Finding a target band gap in crystals of four elements

We search 8 crystals of four elements for one with a band gap of 3.898 eV, within 0.100 eV. Each candidate is calculated separately with HSE12s in the unnamed plane-wave code. Geometries were taken from an earlier relaxation with HSE06.

For all candidates, the mean atomic mass is known in advance:

```
candidate,structure,mean atomic mass (u)
Al2Ag2TeSe3,C2,79.28
ZnCd2Hg2S5,Cm,85.17
Cd4HgTe4Se,R3m,123.96
MnCd4Te4Se,R3m,109.39
Ba3HfTi2O9,P-3m1,55.35
ZnCd4Te4Se,R3m,110.44
Ga2Ag2TeSe3,C2,89.96
In2Ag2TeSe3,C2,101.24
```

We use a trend from earlier results for crystals of four elements: where the mean atomic mass is higher, the band gap is mostly smaller.

The search begins with In2Ag2TeSe3. The result is 1.050 eV. Below target. Ba3HfTi2O9 has a lower mean atomic mass, 55.35 u, and gives 4.010 eV. This is too high, so we pick a crystal with a higher mean atomic mass: Al2Ag2TeSe3, at 79.28 u. It gives 2.285 eV. Across three runs, the search did not reach its goal. The data and the guiding rule place the wanted mean atomic mass between 55.35 u and 79.28 u. There is no untried candidate in that interval. The nearest value was 4.010 eV, for Ba3HfTi2O9.